For Mg2Ni (P6_222), which biaxial strain in the (10-10) plane brings the density to 3.462 g/cm³, within 0.005 g/cm³? We calculate it with MACE-MPA-0, using MACE 0.3.16. The available runs are at -0.75, 0, +0.75 and +1.5 % only.

Run one, at 0 %: 3.430 g/cm³. We are too low at the moment. We know that stretching a crystal usually lowers its density. That points to -0.75 %, which gives 3.462 g/cm³. That lands within the tolerance around the target 3.462 g/cm³, and we stop.